**Matching a required volume per atom of Ti2Cd (I4/mmm) through the biaxial strain in the (001) plane**

This search looked for the biaxial strain in the (001) plane that gave Ti2Cd (I4/mmm) a volume per atom of 17.74 Å³, within 0.02 Å³. The volume per atom was calculated with PBEsol, using the unnamed code. Because runs were possible at -0.8, 0, +0.8 and +1.6 % only, the search was restricted to this set of settings.

At 0 %, the first calculation gave 17.61 Å³.

At this point the value was too low. From physics, stretching a crystal usually gives it more volume. Following this, +1.6 % was run next and gave 17.86 Å³.

From a straight line through the two most recent runs, the target lay at about +0.83 %. The next run was made at +0.8 %, the nearest available setting, and gave 17.74 Å³.

This result was close enough to the target of 17.74 Å³, and the search was stopped after three runs.